The aim is to locate the pressure for which the transverse speed of sound of ZnS (zinc blende) comes to 2.815 km/s within 0.010 km/s, using PET-OMAD-S in UPET. Keep in mind that the available settings are limited to 0, 2.5, 5, 7.5 and 10 GPa.

Starting at 10 GPa, the calculation yields 2.555 km/s. The first run used the setting at the very end of the range, and its result was too low, so the search continued with the settings on the only side left, beginning with 5 GPa. It gave 2.689 km/s.

A linear estimate from the last two results points to roughly 0.3 GPa. Running at 0 GPa, the nearest setting to that, gives 2.814 km/s. That is within the tolerance of the target, so the search stops here.